The aim here is to find the biaxial strain in the (001) plane at which LaS (rock salt) has a Drude plasma energy of 5.68 eV to within 0.01 eV. We address this with PBEsol in the unnamed code. Runs are available at 0, +1, +2 and +3 % and at no other settings.

Beginning at 0 %, we find 5.87 eV. Because the first run was already at a limit of the range and came out too high, the remaining choices all fall on one side. +1 % was next in line and produced 5.77 eV. Following a straight line through the two most recent runs, we expect the target around +1.9 %. At +2 %, the nearest available setting, we obtain 5.67 eV. This is within the tolerance of the target value, so the search ends here after three runs.

We list the complete sequence of runs below, from first to last.

<table>
<tr><th>strain (%)</th><th>Drude plasma energy (eV)</th></tr>
<tr><td>0</td><td>5.87</td></tr>
<tr><td>1</td><td>5.77</td></tr>
<tr><td>2</td><td>5.67</td></tr>
</table>